For AlB2N3 (Cmc2_1), we look for the pressure that gives a band gap of 4.053 eV (within 0.007 eV). Calculations with PBE in GPAW 26.7.0 will tell us. Keep in mind that we cannot pick any setting we like. Runs exist for 0, 4, 8, 12 and 16 GPa and nothing else.

First try: 16 GPa. This gives 4.005 eV. The first run sat at the edge of the available settings. Its result was too low, so every remaining candidate lies on one side. We try 8 GPa and get 4.075 eV.

A linear estimate gives about 10.5 GPa. We pick 12 GPa, the closest available setting. The run gives 4.040 eV. The search ends without a match. Settings 8 GPa and 12 GPa are neighbours, and the target of 4.053 eV falls between their results. Neither result is close enough. The nearer one is 12 GPa, at 4.040 eV. Drawing a straight line between them, we would expect the target at about 10.5 GPa.